# Strain along [001] under uniaxial stress at which YPtBi (half-Heusler) attains the wanted density

For YPtBi (half-Heusler), the strain along [001] under uniaxial stress giving a density of 11.25 g/cm³ within 0.01 g/cm³ is located with LDA calculations in SIESTA. Only -0.8, 0, +0.8 and +1.6 % are supported as settings for new runs.

The calculation at 0 % yields 11.31 g/cm³.
It is known that stretching a crystal usually lowers its density. With the current value too high, +1.6 % was therefore chosen next, and 11.24 g/cm³ was obtained.
This result lies within the tolerance of the target value, so no further runs were made.
An exact 11.25 g/cm³ would correspond to about +1.371 %, as interpolated between the runs.